This memo records a search for the biaxial strain in the (0001) plane at which Ge (P6_3/mmc) reaches a mean nearest-neighbour distance of 2.418 Å, give or take 0.002 Å. All runs use Tersoff in LAMMPS. My runs are limited to -3, -2, -1 and 0 %.

My first setting was -1 %, which gives 2.433 Å.

Status: the value is too high. From physics, stretching a crystal usually moves its atoms apart. I therefore ran -2 % next, which returned 2.417 Å.

That is within tolerance, so I stopped there.

If I interpolate between the runs, 2.418 Å itself would fall at about -1.94 %.